## Formation energy of crystals that contain zirconium: search for a target value

Among 17 crystals that contain zirconium, one with a formation energy of -1.6985 eV/atom, to within 0.1000 eV/atom, is sought. Each candidate is calculated in turn with PBE in VASP.

The candidates and their known mean atomic masses are:

\begin{tabular}{lr}
\hline
candidate & mean atomic mass (u) \\
\hline
Zr2TaNbN4 (P-6m2) & 64.0 \\
Zr2Hf2NbN5 (I4/mmm) & 70.2 \\
ZrTiN2 (P3m1) & 41.8 \\
Zr2NbC3 (Immm) & 51.9 \\
CaZrO3 (R-3) & 35.9 \\
Zr2InNi2 (P4/mbm) & 82.9 \\
Zr5Co3B (P6\_3/mcm) & 71.5 \\
ZrMo2N3 (C2/m) & 54.2 \\
ZrHfC2 (P-6m2) & 73.4 \\
Sc3Zr2Co (P6\_3/mmc) & 62.7 \\
ZrAsPS6 (Pm) & 43.3 \\
ZrWC2 (Pmm2) & 74.8 \\
Ca4Zr4S7O5 (P1) & 41.5 \\
Zr3HfNb2C3N3 (P31m) & 59.7 \\
Zr3PtS8 (R-3m) & 60.4 \\
CaZrO3 (Cm) & 35.9 \\
ZrSiGe2O8 (P3) & 32.7 \\
\hline
\end{tabular}

The choice among crystals that contain zirconium is guided by earlier results. Within crystals that contain zirconium, a higher mean atomic mass mostly comes with a higher formation energy.

First, CaZrO3 (Cm) is calculated: -3.2223 eV/atom. Too low, so the search moves to a higher mean atomic mass. Zr3HfNb2C3N3, with 59.7 u, gives -1.1207 eV/atom. A straight line through the last two points suggests a mean atomic mass of about 53.2 u, so ZrMo2N3, with 54.2 u, is next. It gives -0.6804 eV/atom. Contrary to the rule, ZrMo2N3 leads away from the target. The mean atomic mass alone does not decide the outcome, and the search continues. With the value too high, the next candidate is Ca4Zr4S7O5, with a lower mean atomic mass (41.5 u). It yields -2.3136 eV/atom. By a straight line through the two latest results, the target lies near a mean atomic mass of 46.3 u. The nearest remaining candidate is ZrAsPS6, with 43.3 u, which gives -0.5644 eV/atom. With the value too high, the next candidate is ZrTiN2, with a lower mean atomic mass (41.8 u). It yields -1.7016 eV/atom. This crystal satisfies the target, and no further candidates are needed.